We search among 9 crystals of space group P3m1 for a crystal with an effective hole mass of 1.9 mₑ, within 0.1 mₑ. We calculate the effective hole mass for one candidate at a time with rSCAN in VASP 6.6.1.

Earlier calculations provide the band gap of each candidate, listed in the following table.

| candidate | band gap (eV) |
|---|---|
| In3As2P | 0.300 |
| Al3As2P | 1.710 |
| Y3Al2BN6 | 2.043 |
| Sc3Al2BN6 | 3.040 |
| TiSi2GeO8 | 4.919 |
| AlIn2N3 | 0.736 |
| InAlN2 | 1.409 |
| Ga3As2P | 1.248 |
| ScAl2InN4 | 2.149 |

In earlier results for crystals of space group P3m1, crystals with a larger band gap mostly show a larger effective hole mass. The search relies on this trend.

Ga3As2P comes first, with a calculated effective hole mass of 0.2 mₑ.

Since the result is too low, the next candidate has a larger band gap. Sc3Al2BN6 (3.040 eV) gives 1.8 mₑ.

This makes it the crystal sought, and the search stops here.